The task is to find, among 10 crystals that contain silicon, one whose density is 1.702 g/cm³ within 0.200 g/cm³. The density comes from PBE calculations in VASP 6.6.1, run for one candidate at a time. The mean atomic mass is already known for every candidate and is listed below.

| candidate | structure | mean atomic mass (u) |
|---|---|---|
| BaSrCaMgSi2O8 | P3m1 | 33.82 |
| ScInSiGeO7 | P1 | 33.86 |
| VW3Si4Ge4 | Imm2 | 83.78 |
| Zr2HfSiO8 | I-4 | 43.08 |
| TiSiO4 | Cc | 23.32 |
| ZrNbSi4 | F222 | 49.41 |
| CoPtRuSi6 | Imm2 | 58.18 |
| Hf2TiMoSi4 | Pm | 76.64 |
| SiGe | Pm | 50.36 |
| HfSi4C5 | R3m | 35.09 |

For crystals that contain silicon, earlier results link a higher mean atomic mass to a higher density in most cases. This is used to pick the next candidate. Starting with BaSrCaMgSi2O8, the calculated density is 4.256 g/cm³. Too high. The next candidate is TiSiO4, whose mean atomic mass is lower at 23.32 u, and it gives 1.823 g/cm³. That is within the tolerance, so this crystal is the one being looked for.